### Which of the crystals that contain indium has the wanted longitudinal speed of sound

We search 13 crystals that contain indium for one with a longitudinal speed of sound of 8.94 km/s, within 0.10 km/s. Each candidate is calculated separately with PBEsol in VASP.

The table lists the volume per atom of each candidate from earlier calculations.

```
candidate      structure  volume per atom (Å³)
Al2GaInSb2As2         Pm                27.117
Ga4InSbAs4           R3m                24.992
InSb            wurtzite                34.653
Sc2Al2InN5          R-3m                10.315
HfInCu2          Heusler                15.707
Ga3InN4            P-43m                12.322
Ga4InN5              I-4                12.094
GaIn2Sb2As          P3m1                30.502
GaIn2As2P          I-4m2                25.380
Cs2NaInF6          Fm-3m                17.453
InAuPdSb            P3m1                20.946
InAgSe2             R-3m                21.711
Mg2GaIn3O8          R-3m                12.232
```

In crystals that contain indium, a lower longitudinal speed of sound mostly goes with a larger volume per atom, according to earlier results. This guides the search. For InAuPdSb, the first candidate, the longitudinal speed of sound is 3.72 km/s. Too low. Next is Ga4InN5, whose volume per atom is smaller, at 12.094 Å³. The result is 6.85 km/s. This is too low, so we pick a crystal with a smaller volume per atom: Sc2Al2InN5, at 10.315 Å³. It gives 8.90 km/s. This is the crystal we wanted. We stop here.